# Finding the right biaxial strain in the (10-10) plane for a chosen in-plane stress in Mg2Ni (P6_222)

The task is to find the biaxial strain in the (10-10) plane at which Mg2Ni (P6_222) has an in-plane stress of 2.88 GPa, within 0.30 GPa, using PBEsol calculations in the unnamed plane-wave code. Runs are possible at -2.4, -1.2, +1.2 and +2.4 %, and at no other settings.

At -1.2 %, the starting point, the result is -1.83 GPa. The result so far is too low, and physics points the way: more stretching needs more tensile stress. Moving accordingly to +2.4 % gives 2.94 GPa. That meets the target within the tolerance, so no further runs are needed.